## Which of the crystals of space group I-42d reaches the wanted transverse speed of sound

Out of 8 crystals of space group I-42d, one with a transverse speed of sound of 3.4 km/s is sought, within 0.1 km/s. Each candidate is calculated in turn with PET-OMAD-S+D3(BJ) in UPET. Known values of the mean nearest-neighbour distance, from earlier calculations, are listed for each candidate below.

```
candidate  mean nearest-neighbour distance (Å)
InCuTe2                                  2.591
GaAlSb2                                  2.621
Hf2SiN4                                  1.830
ZnGeSb2                                  2.588
Be2SeS                                   2.111
MgSnN2                                   2.067
Zr2SiN4                                  1.833
MgGeN2                                   1.913
```

In crystals of space group I-42d, as earlier results show, the transverse speed of sound mostly falls as the mean nearest-neighbour distance rises: a larger mean nearest-neighbour distance goes with a lower transverse speed of sound. This guides the search. First comes Zr2SiN4, with a transverse speed of sound of 3.9 km/s. Too high. The search moves to a larger mean nearest-neighbour distance and takes MgSnN2 (2.067 Å). Its result is 3.4 km/s. That matches the target of 3.4 km/s, so this is the crystal sought. The search stops here.